Exercise: which of 9 crystals of three elements has a volume per atom of 14.76 Å³, within 0.50 Å³? The volume per atom is calculated with PBE+U in VASP 6.6.1, one candidate at a time.

For every candidate we already know the mean atomic mass. The table gives it.

```
candidate   structure  mean atomic mass (u)
TiNi2O5          C2/c                    31
Gd6Ir6As17      I-43m                   116
Cr2Ni3O8         Cmce                    31
Eu2Pd2Sn       P4/mbm                   127
Mn7SnO12          R-3                    35
EuIn8Ag4         Fmmm                   116
Eu2Pd5Sn4        Cmce                   119
FeAs2O6          Pmna                    34
Gd2CdNi2       P4/mbm                   109
```

Among crystals of three elements, a higher mean atomic mass mostly goes with a larger volume per atom. This is known from earlier results, and it guides our choice.

First we calculate Eu2Pd2Sn. This gives 25.07 Å³. This is too high. So we pick a crystal with a lower mean atomic mass: Mn7SnO12, with 35 u. It gives 10.73 Å³. The value falls short of the target. Next is Gd2CdNi2, with a higher mean atomic mass, namely 109 u. The calculation gives 20.63 Å³. Summary of the search. Lower bound on the mean atomic mass: 35 u. Upper bound: 109 u. Both bounds follow from the results so far and the search rule. Untried candidates in this range: none. Closest result: Mn7SnO12, with 10.73 Å³.